Runs with LDA in FLEUR determine at which pressure the band gap of HgTe (P3_221) equals 0.50 eV, within 0.01 eV. The crystal structures come from a prior relaxation with r2SCAN. Only the settings 0, 0.5, 1 and 2 GPa are available for runs.

Starting at 0 GPa, the calculation gives 0.61 eV. An extreme setting gives the first value, and that value is too high. The search therefore continues on the one remaining side with 1 GPa, which returns 0.44 eV. The last two runs, joined by a straight line, point to roughly 0.65 GPa. At 0.5 GPa, the nearest available setting, the result is 0.50 eV. With the result inside the tolerance around the target of 0.50 eV, the search finishes after three runs.